Matching a required density within a set of crystals of space group R3m that contain arsenic

Which of 13 crystals of space group R3m that contain arsenic has a density of 5.556 g/cm³, within 0.090 g/cm³? Candidates were calculated one at a time using LDA in CP2K. The mean atomic mass was known for each candidate in advance:

| candidate | mean atomic mass (u) |
|---|---|
| SbAsTe2S | 96.79 |
| MgZnAsBr | 61.13 |
| B2SbAs | 54.58 |
| GaBAs2 | 57.59 |
| Tl3AsSe3 | 132.14 |
| AlInAs2 | 72.91 |
| Ga3In2As5 | 81.34 |
| AlAsPN | 36.72 |
| YAsTeSe | 92.60 |
| Al8AsP7 | 31.72 |
| Al2Sb5As5P2 | 78.52 |
| Ge2As2Te4S | 93.06 |
| Al2Ga2Sb3As | 79.20 |

Previous results for crystals of space group R3m that contain arsenic had shown that a higher mean atomic mass was mostly accompanied by a higher density, and the next pick was based on this. Run one was done for MgZnAsBr and gave 3.832 g/cm³. The value was below the target. Ge2As2Te4S followed, with a higher mean atomic mass of 93.06 u, and yielded 6.114 g/cm³. A linear estimate from the last two results placed the target near a mean atomic mass of 85.25 u. The closest remaining candidate, Ga3In2As5 at 81.34 u, returned 5.543 g/cm³. The requirement was met, and no further crystals were examined.